**Searching crystals that contain magnesium for a crystal with a target longitudinal speed of sound**

The task was to identify, among 15 crystals that contain magnesium, a crystal with a longitudinal speed of sound of 5.4 km/s ± 0.1 km/s. I calculated candidates one by one using PET-MAD-S 1.6 in UPET.

Earlier calculations provide the volume per atom for all candidates. I list them here.

| candidate | structure | volume per atom (Å³) |
|---|---|---|
| Mg2CuAuF6 | Fm-3m | 11.8 |
| Mg4TeSe3 | P3m1 | 28.1 |
| Mg3Cd3Te5Se | P3m1 | 33.4 |
| MgZnSe2 | P-6m2 | 23.4 |
| MgS | wurtzite | 22.7 |
| MgHg4Te3Se2 | I-4m2 | 32.4 |
| MgRh | CsCl type | 14.7 |
| MgCd2Ag3 | P-3m1 | 18.5 |
| MgHfSi | P6_3/mmc | 17.5 |
| Mg3Zn3Te5Se | P3m1 | 30.0 |
| MgIn4CuS8 | F-43m | 21.7 |
| MgHfZn4 | Pmma | 16.1 |
| MgZnSe2 | Pmc2_1 | 24.5 |
| Mg3Zn5Te8 | Pmm2 | 30.4 |
| MgZn3HgSe5 | R3m | 24.8 |

I guide the choice by a trend seen in earlier results for crystals that contain magnesium: those with a larger volume per atom mostly have a lower longitudinal speed of sound.

My first calculation was for Mg3Zn5Te8. It gave 3.7 km/s. Since the value falls short of the target, I took MgHfSi, whose volume per atom is smaller at 17.5 Å³. The result was 5.1 km/s. A straight line through the last two results puts the target at a volume per atom of about 14.7 Å³. Of the remaining candidates, MgRh comes nearest (14.7 Å³), and it gave 5.4 km/s. With this result inside the tolerance, I have found the crystal, after three runs.